Which of the crystals of space group Pm meets a net spin moment per atom target

Question: which of 11 crystals of space group Pm has a net spin moment per atom of 0.84 μB, within 0.05 μB? The net spin moment per atom is calculated for one candidate at a time with PBEsol in GPAW. Earlier calculations give the following density of states near the Fermi level for the candidates.

```json
[
  {"candidate": "CoNi3Cu2Sn2", "DOS within 0.2 eV of the Fermi level (states/eV per atom)": 0.7},
  {"candidate": "Al2Ni2Cu3Ag3", "DOS within 0.2 eV of the Fermi level (states/eV per atom)": 0.6},
  {"candidate": "VNi2PtSi4", "DOS within 0.2 eV of the Fermi level (states/eV per atom)": 0.5},
  {"candidate": "CoRu", "DOS within 0.2 eV of the Fermi level (states/eV per atom)": 1.3},
  {"candidate": "CrMoBiSb3", "DOS within 0.2 eV of the Fermi level (states/eV per atom)": 0.8},
  {"candidate": "MnFe4Co3", "DOS within 0.2 eV of the Fermi level (states/eV per atom)": 0.9},
  {"candidate": "Al2CoNi", "DOS within 0.2 eV of the Fermi level (states/eV per atom)": 0.6},
  {"candidate": "Co6NiPd", "DOS within 0.2 eV of the Fermi level (states/eV per atom)": 1.1},
  {"candidate": "VMnBi2Br2", "DOS within 0.2 eV of the Fermi level (states/eV per atom)": 0.7},
  {"candidate": "Ti3CrCN3", "DOS within 0.2 eV of the Fermi level (states/eV per atom)": 0.6},
  {"candidate": "Fe2CoPdB4", "DOS within 0.2 eV of the Fermi level (states/eV per atom)": 0.5}
]
```

The choice of candidate relies on earlier results for crystals of space group Pm, in which a higher density of states near the Fermi level mostly came with a larger net spin moment per atom.

1. First run on VNi2PtSi4: 0.07 μB.
2. Since the value is below the target, CrMoBiSb3 follows, with its higher density of states near the Fermi level of 0.8 states/eV per atom. It gives 0.52 μB.
3. A higher density of states near the Fermi level should raise the result. Candidate MnFe4Co3 (0.9 states/eV per atom) gives 2.16 μB.

No crystal found. The results and the search rule place the density of states near the Fermi level of the wanted crystal between 0.8 states/eV per atom and 0.9 states/eV per atom. None of the remaining untried candidates lies in that interval. Nearest value: 0.52 μB, for CrMoBiSb3.